At which biaxial strain in the (001) plane does the volume per atom of Sr2TiNbO6 (P4/mmm) reach 12.501 Å³, within 0.030 Å³? I answer this question with PBE calculations in Quantum ESPRESSO. The settings at which I am able to carry out runs are -3, -2, -1 and 0 %.

I begin at 0 %, which gives 12.849 Å³. My result is too high at this point. Since stretching a crystal usually gives it more volume, the next setting should be -1 %. It gives 12.667 Å³. If I draw a straight line through the last two results, it meets the target near -1.9 %. I run the closest available setting, -2 %, and obtain 12.489 Å³. The result is close enough to the target, so I end the search after three runs.